Calculations with PBE in VASP serve to find the pressure at which the band gap of NaLiNb2O6 (R3) equals 3.246 eV within 0.003 eV. Calculations are available only at 0, 3, 6 and 12 GPa.

Starting at 12 GPa, the result is 3.325 eV. The first run, at the extreme end of the available settings, gives a value above the target, so only the settings on one side remain. The next is 3 GPa, which gives 3.254 eV.

Since the last step fell short in the right direction, the next run goes on to 0 GPa and gives 3.240 eV. The search ends without a match. The settings 0 GPa and 3 GPa are neighbours whose results bracket the target of 3.246 eV, though both miss the tolerance. The closest result is that of 0 GPa, at 3.240 eV, and a linear estimate puts the target at about 1.3 GPa.